**Finding a suitable minimum direct gap among crystals that contain selenium**

Using PBE in GPAW 26.7.0, we calculate the minimum direct gap of 11 crystals that contain selenium one at a time until one reaches 1.811 eV, within 0.060 eV. The crystal structures entering these calculations had been relaxed with PBEsol in a prior step.

For every candidate, the mean atomic mass is known in advance and is given in the following table.

| candidate | structure | mean atomic mass (u) |
|---|---|---|
| MgHgSe2 | P3m1 | 96 |
| CdPbSe2 | P3m1 | 119 |
| Na5InSe2S2 | P2_1 | 45 |
| MgCd3TeSe3 | P3m1 | 91 |
| Mg3ZnSeS3 | Pmm2 | 39 |
| MgCd5Se3S3 | Pm | 77 |
| LiIn2AuSe4 | I-4 | 94 |
| Pb6Te5Se | P2/m | 163 |
| Ge6Te2Se3S | Pm | 80 |
| Mg2Zn3CdSe6 | P3m1 | 69 |
| SiSe2 | C2 | 62 |

For crystals that contain selenium, earlier results indicate that the minimum direct gap is mostly smaller where the mean atomic mass is higher. This relation helps in choosing which candidate to try.

For Mg3ZnSeS3, the first candidate, the calculated minimum direct gap is 2.670 eV. This is too high, so a crystal with a higher mean atomic mass is chosen next: MgCd5Se3S3, with a mean atomic mass of 77 u. It gives 1.038 eV. Fitting a straight line to the last two results places the target at a mean atomic mass of about 59 u. Among those left, SiSe2 with 62 u comes closest, and the calculation returns 1.617 eV. Since the value is too low, we move to a crystal with a lower mean atomic mass, namely Na5InSe2S2 at 45 u. Its result is 1.796 eV. This crystal is therefore the one being looked for, and the search stops.